The candidates are 15 crystals that contain molybdenum. The goal is a mean nearest-neighbour distance of 2.837 Å, within 0.040 Å. We calculate the mean nearest-neighbour distance of one candidate after another, with rev-vdW-DF2 in VASP. The table below gives the known mean atomic mass of each candidate.

| candidate | structure | mean atomic mass (u) |
|---|---|---|
| ReMoSn2S8 | Pmm2 | 65 |
| TaMo3Se8 | P-6m2 | 92 |
| MoTeSe | P6_3mc | 101 |
| W2Mo2Te5Se3 | P3m1 | 120 |
| WMoN2 | P-3m1 | 77 |
| TiMoSnTe6 | Cm | 114 |
| WMo3Se7S | P3m1 | 88 |
| Ta4MoN4Cl4 | P3m1 | 78 |
| MoSn2Te6 | C2/m | 122 |
| MoSeS | Pm | 69 |
| ZrWMoO8 | P3m1 | 45 |
| MoN | C2/m | 55 |
| W3MoS8 | P-6m2 | 75 |
| MoO2 | P-3m1 | 43 |
| MoSnO5 | P2_1/m | 42 |

Earlier results for crystals that contain molybdenum show that a higher mean atomic mass mostly goes with a larger mean nearest-neighbour distance. We use this to choose. First candidate: TiMoSnTe6. Result: 2.781 Å. The result is below the target. We pick a crystal with a higher mean atomic mass. This is W2Mo2Te5Se3, at 120 u. It gives 2.658 Å. This is further from the target, not closer. So the mean atomic mass is not the only factor. We go on with the search after W2Mo2Te5Se3. Since the result is below the target, we turn to a crystal with a higher mean atomic mass, namely MoSn2Te6 (122 u). It gives 2.838 Å. This is the crystal we were looking for.